At which biaxial strain in the (001) plane does the in-plane stress of Si3GeO8 (Immm) reach 10.26 GPa, within 1.00 GPa? We answer this with PBE calculations in SIESTA 5.4.2. We can only run the calculation at the following settings: -1.5, -0.75, +0.75 and +1.5 %.

At −1.5 %, the starting point, the result is −11.86 GPa. So far the result is too low. We know that more stretching needs more tensile stress, and this tells us which side to move to. The next setting is −0.75 %, and it gives −5.77 GPa. From the last two runs, a straight line suggests +1.22 %. We take the nearest available setting, +1.5 %, and obtain 10.19 GPa. This is close enough to 10.26 GPa, so the search is complete after three runs.

The table below lists every run described above, in the order in which it was made.

| strain (%) | in-plane stress (GPa) |
|---|---|
| −1.5 | −11.86 |
| −0.75 | −5.77 |
| 1.5 | 10.19 |